The substitution energy of oxygen-doped crystals: a search for a given value

Calculations with PBE in the unnamed code were made, one candidate at a time, to find which of 12 oxygen-doped crystals reached a substitution energy of -1.25 eV, within 0.10 eV.

For each candidate, the change in volume per atom from earlier calculations is collected in the table below.

```
candidate  crystal structure                                                             defect  change in volume (%)
MoN                   P6_3mc                                          O-doped, cell of 32 atoms                 0.203
Ta5NbN3                   Cm                                          O-doped, cell of 27 atoms                 0.213
TaNbN2                  Imm2                                          O-doped, cell of 32 atoms                 0.132
Si3N4                   P31c                                          O-doped, cell of 28 atoms                 1.405
HfTa2C3                 Immm                                          O-doped, cell of 30 atoms                 0.248
Ga5InN6                 P3m1                                          O-doped, cell of 36 atoms                 1.132
La2PN                   R-3m  O-doped, +1% biaxial strain in the (0001) plane, cell of 28 atoms                -0.426
AlW2N               P6_3/mmc                                          O-doped, cell of 32 atoms                 0.225
Sr6GaN5             P6_3/mcm                                          O-doped, cell of 24 atoms                 0.152
Ca2InN                  Cmcm                                          O-doped, cell of 32 atoms                -1.199
AlGa2PN2                P3m1                                          O-doped, cell of 36 atoms                 1.292
Mn2NF                   R-3m                                          O-doped, cell of 28 atoms                 1.246
```

Previous results for oxygen-doped crystals indicated that the change in volume per atom and the substitution energy mostly rose together, with a larger change in volume per atom usually meaning a higher substitution energy. This informed the selection.

The first candidate was O-doped La2PN, whose substitution energy came out as -3.67 eV.

To bring the value up, the search moved to a larger change in volume per atom: O-doped Mn2NF, with 1.246 %, gave -0.30 eV.

This was too high, so a crystal with a smaller change in volume per atom was tried next: O-doped Ga5InN6, with a change in volume per atom of 1.132 %. It gave -1.25 eV.

The search therefore ended with this crystal, which came within the tolerance of the target.